This section seeks, among 9 crystals of three elements, one whose effective electron mass is 0.7 mₑ within 0.1 mₑ. Each candidate is calculated in turn with SCAN in VASP. All calculations start from structures relaxed earlier with PBEsol.

For each candidate, the band gap is already known from earlier calculations and is given in the following table.

```
candidate,band gap (eV)
Mg3SO2 (P-3m1),1.096
ZrGeO4 (I4_1/a),4.506
SiSnS4 (C2),1.968
Zr3HfO8 (P2),4.910
NaLiS2 (P6_3/mmc),1.312
ScIn3O6 (R32),2.737
SnAsO3 (Fm-3m),0.583
Y3InN4 (I4/mmm),1.315
NaTa3O8 (Pmmn),3.592
```

Among crystals of three elements, a larger band gap has mostly gone with a larger effective electron mass in earlier results, and the choice of candidates follows this.

Starting with Mg3SO2, the calculation gives 0.3 mₑ. Since the value is too low, a crystal with a larger band gap is chosen next. This is SiSnS4, with 1.968 eV, and it gives 0.7 mₑ. Here the tolerance is met, and this crystal is the one that was looked for.